Finding the biaxial strain in the (001) plane at which InAu2 (Amm2) reaches a target strain normal to the plane

At which biaxial strain in the (001) plane does the strain normal to the plane of InAu2 (Amm2) reach 5.73 %, within 0.60 %? This section answers the question with PBE calculations in VASP 6.6.1. Calculations are available only at -3, -1.5, +1.5 and +3 %.

The initial run is made at -1.5 % and gives 2.65 %.

It is known that a crystal that is stretched in a plane usually gets thinner across it. Given a result that is too low, the search continued with -3 %, which gave 5.77 %.

This lies within the tolerance, and the search ends after two runs.

By interpolation between the runs, the setting for exactly 5.73 % is about -2.98 %.